The strain along [010] under uniaxial stress is varied until the band gap of GeF2 (Pnma) lies within 0.004 eV of 5.199 eV. The band gap is obtained with HSE06@PBE in GPAW 26.7.0. The crystal structures had been relaxed beforehand with a different method, rev-vdW-DF2. Only the settings -1.5, 0, +1.5 and +3 % are available for calculation.

Starting at 0 %, the result is 5.240 eV. The value lies too high. To find which way to go, the next run is at +3 %, and it gives 5.277 eV. The result moved away from the target. A run on the other side, at -1.5 %, gives 5.197 eV. The deviation from 5.199 eV is within the tolerance. In total, the search took three runs. Interpolating between the runs, the exact target of 5.199 eV lies at about -1.43 %.

The table below summarizes the runs described above in their original sequence.

```
strain (%),band gap (eV)
0,5.240
3,5.277
-1.5,5.197
```